### Which strain along [0001] under uniaxial stress gives Ti4AlCoN2 (P-6m2) the wanted uniaxial stress

For Ti4AlCoN2 (P-6m2), we vary the strain along [0001] under uniaxial stress and calculate the uniaxial stress with r2SCAN in VASP until it meets 4.17 GPa, within 0.90 GPa. Only the settings -3, -1.5, +1.5 and +3 % are available for runs.

Starting at −1.5 %, the calculation gives −4.44 GPa. Because more stretching needs more tensile stress, a result that is too low points to +1.5 % as the next setting. That run gives 4.34 GPa. With the result inside the tolerance around the target of 4.17 GPa, the search finishes after two runs.